Calculations with PBE in GPAW, made for one candidate at a time, are to find which of 10 films with (11-20) faces has an ionisation energy of 5.388 eV, within 0.050 eV. The structures entering these calculations are those obtained earlier by relaxation with r2SCAN.

The band gap of every candidate is known from previous calculations and is collected in the following table.

```json
[
  {"candidate": "CdHgTeS(11-20)", "crystal structure": "P3m1", "film": "8.7 Å", "band gap (eV)": 1.178},
  {"candidate": "MgGeN2(11-20)", "crystal structure": "R3m", "film": "9.6 Å", "band gap (eV)": 0.773},
  {"candidate": "CsSbF6(11-20)", "crystal structure": "R-3", "film": "3.8 Å", "band gap (eV)": 5.723},
  {"candidate": "Cd2PI(11-20)", "crystal structure": "P3m1", "film": "6.5 Å", "band gap (eV)": 1.454},
  {"candidate": "ZnCdTe2(11-20)", "crystal structure": "P3m1", "film": "8.8 Å", "band gap (eV)": 1.840},
  {"candidate": "SiGe3(11-20)", "crystal structure": "R3m", "film": "9.9 Å, H-capped", "band gap (eV)": 1.052},
  {"candidate": "ZnCdSe2(11-20)", "crystal structure": "P3m1", "film": "8.2 Å", "band gap (eV)": 1.817},
  {"candidate": "Zn2TeSe(11-20)", "crystal structure": "R3m", "film": "8.3 Å", "band gap (eV)": 1.752},
  {"candidate": "NaCNO(11-20)", "crystal structure": "R3m", "film": "6.9 Å", "band gap (eV)": 4.699},
  {"candidate": "In2SbP(11-20)", "crystal structure": "P3m1", "film": "4.4 Å", "band gap (eV)": 1.675}
]
```

The choice of candidates rests on earlier results for films with (11-20) faces: in these, a larger band gap usually comes with a higher ionisation energy.

The first candidate is Cd2PI(11-20), whose ionisation energy comes out as 5.264 eV. To raise the value, a crystal with a larger band gap is needed. In2SbP(11-20), with 1.675 eV, gives 5.080 eV. Against the rule of thumb, In2SbP(11-20) moved the value away from the target. The band gap alone does not decide the result, and the search continues. Since the value is too low, ZnCdTe2(11-20) is chosen next for its larger band gap of 1.840 eV. It yields 5.357 eV. The result agrees with 5.388 eV within the tolerance, which identifies this crystal as the one sought.